**How we picked a crystal by its band gap from films that contain gallium**

The question was which of 12 films that contain gallium had a band gap of 2.185 eV, within 0.070 eV. We calculated the band gap one candidate at a time, with PBE in VASP. Earlier calculations had already given us the mean nearest-neighbour distance of all the candidates. They are listed here.

```json
[
  {"candidate": "YAl2GaO6(0001)", "crystal structure": "–", "film": "9 Å, Y at the surface", "mean nearest-neighbour distance (Å)": 1.899},
  {"candidate": "Al2GaAs2N(100)", "crystal structure": "Imm2", "film": "3.8 Å", "mean nearest-neighbour distance (Å)": 2.036},
  {"candidate": "Ga2In2AsPN2(11-20)", "crystal structure": "–", "film": "8 Å, P at the surface", "mean nearest-neighbour distance (Å)": 2.085},
  {"candidate": "Ga5SbP4(100)", "crystal structure": "Imm2", "film": "8.0 Å", "mean nearest-neighbour distance (Å)": 2.391},
  {"candidate": "AlGaO3(100)", "crystal structure": "–", "film": "12 Å, Al at the surface", "mean nearest-neighbour distance (Å)": 1.862},
  {"candidate": "Al2GaP3(010)", "crystal structure": "Imm2", "film": "11.7 Å", "mean nearest-neighbour distance (Å)": 2.360},
  {"candidate": "V3Ga(010)", "crystal structure": "Cmmm", "film": "4.2 Å", "mean nearest-neighbour distance (Å)": 2.430},
  {"candidate": "Al3GaIn2N6(10-10)", "crystal structure": "P31m", "film": "4.9 Å", "mean nearest-neighbour distance (Å)": 1.900},
  {"candidate": "GaSb(10-10)", "crystal structure": "wurtzite", "film": "15.2 Å", "mean nearest-neighbour distance (Å)": 2.666},
  {"candidate": "GaCuO2(11-20)", "crystal structure": "P6_3/mmc", "film": "6.0 Å", "mean nearest-neighbour distance (Å)": 1.868},
  {"candidate": "AlGaAsN(11-20)", "crystal structure": "P3m1", "film": "5.3 Å", "mean nearest-neighbour distance (Å)": 2.034},
  {"candidate": "Ga2InSb3(010)", "crystal structure": "Imm2", "film": "13.5 Å", "mean nearest-neighbour distance (Å)": 2.712}
]
```

We relied on a trend from earlier results for films that contain gallium: a larger mean nearest-neighbour distance mostly came with a smaller band gap. The first candidate was Ga5SbP4(100), and its band gap came out as 1.170 eV. To bring the value up, the next pick had a smaller mean nearest-neighbour distance. It was Al2GaAs2N(100), whose mean nearest-neighbour distance was 2.036 Å, and the result was 2.143 eV. That matched the target of 2.185 eV, and the search ended after two runs.